This search varies the pressure for BaSnO3 (cubic perovskite). The target volume per atom is 12.667 Å³, within 0.060 Å³. Each run is a calculation with r2SCAN+D3(BJ) in VASP. Runs are possible only at 0, 5, 10 and 20 GPa.

The search starts at 0 GPa. The result is 13.978 Å³. The value so far is too high. Since pressure lowers the volume per atom, the next setting is 5 GPa. It gives 13.592 Å³. The last two runs define a straight line. It meets the target near 17.0 GPa. The closest setting is 20 GPa, which gives 12.703 Å³. This matches 12.667 Å³ within the tolerance. The search stops after three runs.